# Finding the share of Al replaced by Ga for a target lattice parameter a in AlP (zinc blende)

We look for the share of Al replaced by Ga at which AlP (zinc blende) has a lattice parameter a of 5.4931 Å. A deviation of up to 0.0009 Å is accepted. The calculations use MS2 in GPAW. The available settings are limited to 0, 25, 50, 75 and 100 %.

A first calculation at 50 % yields 5.4840 Å. This value is too low. One run does not show which way to go. A second run is therefore made at 0 %. It gives 5.4757 Å. That step led away from the target. The next setting, 75 %, lies on the other side. It yields 5.4884 Å. The last step went the right way but not far enough. The next run is at 100 %, further on. It gives 5.4930 Å. This is within the tolerance of the target. The search stops here.